I looked for the biaxial strain in its plane at which GaS (single layer) has a minimum direct gap of 3.0 eV, within 0.1 eV. The runs used LAK in VASP. Before these runs, the structures were relaxed with a different method, PBE. The calculations can only be done at 0, +1.5, +3 and +4.5 %, so those are the values to pick from.

At 0 %, the result was 3.4 eV.

The first run used a setting at one end of the range, and its value was too high. So only settings on one side are left. Next I tried +3 %. It gives 2.6 eV.

From the last two runs, a linear estimate gives roughly +1.5 %. So I ran +1.5 %, the nearest setting. That gave 3.0 eV.

This lies within the tolerance of the target. The search took three runs.